Search log for HfTi3O8 (Cm): which biaxial strain in the (001) plane gives a volume per atom of 12.33 Å³, with a tolerance of 0.03 Å³? Each point is an r2SCAN calculation in VASP. Available settings for the runs: -2, -1, 0, +1 and +2 %, and no others.

Run 1, at -2 %, comes out at 11.83 Å³. With the value too low and the fact that stretching a crystal usually gives it more volume, 0 % is the next setting to run. It yields 12.06 Å³.

A straight line through the last two runs reaches the target near +2.3 %. The nearest available setting is +2 %, which gives 12.33 Å³. Close enough to 12.33 Å³. Done after three runs.